## Locating the strain along [11-20] under uniaxial stress at which WMoS4 (P-6m2) reaches a target uniaxial stress

The question here is at which strain along [11-20] under uniaxial stress the uniaxial stress of WMoS4 (P-6m2) reaches 2.52 GPa, within 0.60 GPa. We answer it with PBE+D3(BJ) calculations in VASP. The choice is limited to -2.4, -1.2, +1.2 and +2.4 %. Runs at other settings are not possible.

A first run at -1.2 % yields -2.90 GPa. The result so far is too low, and more stretching needs more tensile stress. On that basis the search continues with +2.4 %, which returns 4.99 GPa.

A linear estimate from the last two runs puts the target near +1.3 %. We run at +1.2 %, the closest setting available, and get 2.62 GPa. That is close enough to the target of 2.52 GPa, and the search stops after three runs.